At which biaxial strain in the (0001) plane does the volume per atom of Te (P3_221) reach 31.37 Å³, within 0.03 Å³? We answer this with LDA calculations in GPAW 26.7.0. We can run calculations only at -0.5, 0, +0.5 and +1 %.

The search begins at 0 %, with a result of 30.98 Å³. The current result is too low, and stretching a crystal usually gives it more volume. The next run therefore uses +0.5 % and yields 31.17 Å³.

A straight line through the two latest results meets the target near +1.03 %, so the next run uses +1 % and returns 31.36 Å³. This lies within the tolerance of the target, so the search ends here.